We now use VASP 6.6.1 and PBEsol to find out at what biaxial strain in the (010) plane the minimum direct gap of LaGaO3 (Imma) comes to 3.51 eV, allowing a tolerance of 0.01 eV. Runs are possible at -0.75, 0, +0.75 and +1.5 %, and at no other settings in between or beyond these.

At 0 %, the first run comes out at 3.63 eV. Too high, then. One run alone does not show the direction, so we also run at −0.75 %, which gives 3.67 eV. We moved in the wrong direction. Going to the other side, at +0.75 %, gives 3.59 eV. We are getting closer, but not yet there. Going further, to +1.5 %, gives 3.51 eV. This lies within the tolerance, so the search is finished after four runs.